At what biaxial strain in the (001) plane is the band gap of Si2GeO6 (C2) equal to 4.450 eV, within 0.005 eV? We answer with PBEsol runs in GPAW. The available settings are limited to 0, +1, +2 and +3 %.

Run 1, at +3 %, gives 4.412 eV. Too low already at the end setting: this leaves only the settings on one side. Trying +2 % next gives 4.448 eV. The result meets the target 4.450 eV within the tolerance, so no further run is needed.